At which share of P replaced by Se does the lattice parameter c of NbP (I4_1md) come to 11.5281 Å, within 0.0050 Å? We answer this with calculations using PET-OMat-S in UPET 0.3.1. Runs are possible only at 0, 5.56, 10 and 25 %, and the search therefore stays within this set.

Starting at 0 %, we find 11.4952 Å. The value from the first run is too low. That run used an extreme setting, so the search moves to the one side left open and tries 5.56 %. The result is 11.5114 Å. The last two runs define a line that meets the target at roughly 11.3 %. We take the nearest setting, 10 %, and get 11.5259 Å. This lies within the tolerance, and the search ends after three runs.